Target: a Young's modulus of 453.6 GPa for NbB2 (P6/mmm), within 3.0 GPa. The pressure is varied in PET-OMAD-S runs with UPET 0.3.1. Runs are possible only at 0, 2, 4, 6 and 8 GPa.

The search starts at 0 GPa, which gives 444.4 GPa. The opening run took the outermost setting and fell short of the target. This leaves a single direction open. Moving to 4 GPa gives 468.5 GPa. A straight line through the two latest runs hits the target at about 1.5 GPa. At 2 GPa, the nearest available setting, the result is 453.8 GPa. This meets the target of 453.6 GPa within tolerance, and no further runs are needed.